**Search for a target elastic constant C12 among crystals that contain bismuth**

Which of 8 crystals that contain bismuth has an elastic constant C12 of 18.80 GPa, within 2.00 GPa? The elastic constant C12 is calculated with PBE in VASP 6.6.1, one candidate at a time.

For each candidate, the formation energy is known from earlier calculations:

```
candidate      structure  formation energy (eV/atom)
Ba2TaBiO6          Fm-3m                       -2.53
Li2AgBi          Heusler                       -0.36
LuPtBi      half-Heusler                       -1.00
PtBi2             I4/mmm                       -0.11
TlBiTe2             R-3m                       -0.31
GaBi3Br3           Pm-3m                       -0.23
LiBiTe2             R-3m                       -0.52
Mg2CdBiCl3        P4/mmm                       -0.93
```

Earlier data on crystals that contain bismuth show that the elastic constant C12 is mostly lower where the formation energy is higher. This holds for crystals that contain bismuth and directs the search. A first calculation for LuPtBi yields 66.74 GPa. This is too high, so a crystal with a higher formation energy is next: GaBi3Br3, at -0.23 eV/atom. It gives 14.96 GPa. Linear estimation places the target at a formation energy near -0.29 eV/atom. Among the candidates left, TlBiTe2 lies nearest, at -0.31 eV/atom, and its result is 14.40 GPa. The result for TlBiTe2 moved away from the target, against the rule of thumb. So the formation energy is not all that counts, and the search goes on. With the value too low, the next candidate is LiBiTe2, with a lower formation energy (-0.52 eV/atom). It yields 18.57 GPa. The crystal matches the target of 18.80 GPa. The search ends after four runs.